Which biaxial strain in the (001) plane gives the wanted volume per atom for Si4GeSn3 (Cm)

Target: a volume per atom of 24.0 Å³ for Si4GeSn3 (Cm), within 0.1 Å³. I vary the biaxial strain in the (001) plane and calculate with LDA, using CP2K 2026.2. I have no settings other than -4.5, -3, -1.5 and 0 % to work with.

I begin with −3 % and get 23.5 Å³. The value so far is too low. Since stretching a crystal usually gives it more volume, I moved to 0 %, which gave 24.4 Å³. From a straight line through the last two runs: about −1.3 %. Next run at −1.5 %, the closest I can use. Result: 24.0 Å³. This is close enough to 24.0 Å³. The search ends after three runs.